From a set of 14 crystals of space group P4/mmm that contain tin, a crystal with a longitudinal speed of sound of 4.770 km/s, allowing a deviation of 0.100 km/s, is to be found. Each candidate is calculated individually in UPET at the PET-OMAD-S level.

The following table gives the known mean atomic mass of every candidate.

```
candidate,mean atomic mass (u)
CaSnBi2,144.19
Zn2Sn2TeSe3,91.59
Mg4SiSn,40.67
Ge2Sn2TeSe3,93.40
GeSnS2,63.86
SnSF2,47.19
SnPbSe2,120.96
LaSn2Pb,145.88
InAg6Sn,110.09
Mg4GeSn,48.09
Cd3SnS4,73.02
Si2GeSn,61.88
Zn3SnTe4,103.16
CsSnI2Cl,108.17
```

The choice of candidates is guided by earlier results for crystals of space group P4/mmm that contain tin, in which a higher mean atomic mass mostly goes with a lower longitudinal speed of sound.

The first candidate is Mg4SiSn, for which a longitudinal speed of sound of 5.411 km/s is obtained. The last result exceeds the target. A candidate with a higher mean atomic mass is therefore calculated: GeSnS2 (63.86 u), which yields 4.619 km/s. From the last two results, a linear estimate points to a mean atomic mass of roughly 59.44 u. Among those left, Si2GeSn is closest with 61.88 u. It returns 4.826 km/s. This is within the tolerance around the target of 4.770 km/s, so this crystal is the one sought. The search is ended after three runs.